Volume per atom of ScAlO3 (R3c) as a function of strain along [0001] under uniaxial stress, and where it meets the target

We want to know at which strain along [0001] under uniaxial stress the volume per atom of ScAlO3 (R3c) comes to 9.548 Å³, give or take 0.010 Å³. The calculations were done with PBEsol in ABINIT. Keep in mind that we can run it at -3.6, -2.4, -1.2 and 0 %, and at no other setting.

At 0 %, the first calculation gave 9.702 Å³.

Up to now the value is too high. It is known that stretching a crystal usually gives it more volume. Following that, the search moves on to −2.4 %, where the result is 9.551 Å³.

With 9.551 Å³ at −2.4 %, the target is met. In all, this took two runs.